**Sr2SnO4 (Cmce): share of Sr replaced by Ba required for a given volume per atom**

The share of Sr replaced by Ba is sought at which Sr2SnO4 (Cmce) has a volume per atom of 17.171 Å³ (tolerance 0.090 Å³). Runs are done with SevenNet-l3i5 in SevenNet 0.13.0. Only 0, 25, 50, 75 and 100 % are available as settings for the runs.

At 25 %, the first calculation yields 15.859 Å³. Below target. A run at 75 % is added to determine the direction and returns 16.727 Å³. Not far enough yet. At 100 %, further along, the value is 17.132 Å³. This is within tolerance of the target, and the search ends.

The runs described above are listed below in the order in which they were carried out.

| share replaced (%) | volume per atom (Å³) |
|---|---|
| 25 | 15.859 |
| 75 | 16.727 |
| 100 | 17.132 |